### Finding the strain along [0001] under uniaxial stress at which TiNbAlC (P-6m2) reaches a target mean nearest-neighbour distance

The question is at which strain along [0001] under uniaxial stress the mean nearest-neighbour distance of TiNbAlC (P-6m2) reaches 2.3131 Å, within 0.0008 Å. This can be answered with calculations using PBEsol in the unnamed plane-wave code. Of all the settings one might want, only 0, +1, +2 and +3 % can actually be computed.

Starting at 0 %, the calculation gives 2.3030 Å.

Here it helps to recall that stretching a crystal usually moves its atoms apart. The value is currently too low, so the next run uses +2 % and gives 2.3136 Å.

That falls within the tolerance around the target, which ends the search.